The question here is at which strain along [010] under uniaxial stress the volume per atom of MgSiO3 (Cmcm) reaches 8.36 Å³, within 0.01 Å³. Calculations with PET-OMat-S in UPET are used to answer it. Only the settings -1, 0, +1 and +2 % were available for the runs.

Starting at +2 %, the calculation gives 8.55 Å³. It is known that stretching a crystal usually gives it more volume. With the present value too high, the next run therefore uses 0 %, which yields 8.41 Å³. Linear estimation from the last two runs gives about -0.7 %. Of the available settings, -1 % lies nearest, and it yields 8.35 Å³. Since this result is close enough to the target of 8.36 Å³, the search ends.